For HfMoN2 (Imm2), the strain along [100] under uniaxial stress is sought at which the volume per atom equals 11.021 Å³ within a tolerance of 0.004 Å³. The volume per atom is calculated with PET-OMat-S using UPET. Calculations are available only at -1.5, -1, -0.5 and 0 %.

Initially, a run is made at 0 %. It returns 11.079 Å³. Because stretching a crystal usually gives it more volume, a value that is too high points to -1 % as the next setting. This run gives 11.021 Å³. This satisfies the tolerance. The search therefore ends, having required two runs in total.